### Target strain normal to the plane of TaMo3Se2S6 (Pm) reached through the biaxial strain in the (001) plane

At which biaxial strain in the (001) plane does the strain normal to the plane of TaMo3Se2S6 (Pm) come to -0.3 %, within 0.1 %? This is determined with PBE+D3(BJ) in VASP. No settings other than -2, -1, +1 and +2 % were considered in the runs.

A first run at -2 % gives 0.8 %. It is known that a crystal that is stretched in a plane usually gets thinner across it. As the current value is too high, +1 % is run next and gives -0.3 %. The target is thus met within the tolerance after two runs.